Which share of Si replaced by P brings Si4Ge7Sn (Cm) to the target lattice parameter a?

We want the share of Si replaced by P that brings the lattice parameter a of Si4Ge7Sn (Cm) to 15.1863 Å, allowing 0.0200 Å either way. Calculations with GFN1-xTB in tblite settle this. The settings we can compute are limited to 0, 8.33, 12.5 and 25 %.

To begin with, we calculate at 8.33 % and get 15.1287 Å. The result is too low, and with just one run the direction is unclear. We therefore try 25 %, which gives 14.8028 Å.

That moved away from the target. The next run is at 0 %, on the other side, and gives 15.1935 Å. With that, the result is within the tolerance and the search is done.